This search sought the pressure giving BaZrO3 (I4/mcm) a density of 6.33 g/cm³, within 0.01 g/cm³. All runs used PBEsol with the unnamed code. Runs were possible only at -2, -1, 0, 0.3, 0.7 and 1.5 GPa.

At 1.5 GPa, the first run gave 6.36 g/cm³. It is known that pressure raises the density. Because the current value was too high, 0 GPa was chosen next. It gave 6.30 g/cm³. A linear estimate from the last two runs put the target near 0.75 GPa. The run at 0.7 GPa, the closest setting available, gave 6.33 g/cm³. This was close enough to 6.33 g/cm³ to end the search. In total it took three runs.

For reference, each run is listed below in order of execution.

```
pressure (GPa),density (g/cm³)
1.5,6.36
0,6.30
0.7,6.33
```